You want to know what biaxial strain in the (0001) plane brings the band gap of In4Se3S (P3m1) to 0.77 eV, give or take 0.03 eV. I find out with PBE+D3 in CP2K. The structures come from an earlier relaxation with PBE+D3(BJ), not with the method used here. I can run the calculations at -2, -1, 0 and +1 % and at no other settings.

At -1 %, the first run comes out at 0.60 eV. Too low so far, and one point does not show which way to move. A second run at 0 % gives 0.43 eV. From the last two runs, a linear estimate gives about -2.0 %. The nearest available setting is -2 %, and there I get 0.78 eV. That result is close enough to 0.77 eV, and the search ends after three runs.